Setting biaxial strain in the (10-10) plane to reach a chosen strain normal to the plane in SnS2 (CdI2 type)

The strain normal to the plane of SnS2 (CdI2 type) is to be brought to 0.861 %, within 0.100 %, by adjusting the biaxial strain in the (10-10) plane. All runs use CHGNet 0.3.0+D3(BJ) in the chgnet package. Only the settings -1.6, -0.8, +0.8 and +1.6 % are accessible to the calculations.

The run at −1.6 % returns 1.462 %.

At this stage the result is too high. It is known that a crystal that is stretched in a plane usually gets thinner across it. The search therefore moves to −0.8 %, where the value is 0.793 %.

This meets the target within the tolerance. The search concludes after two runs.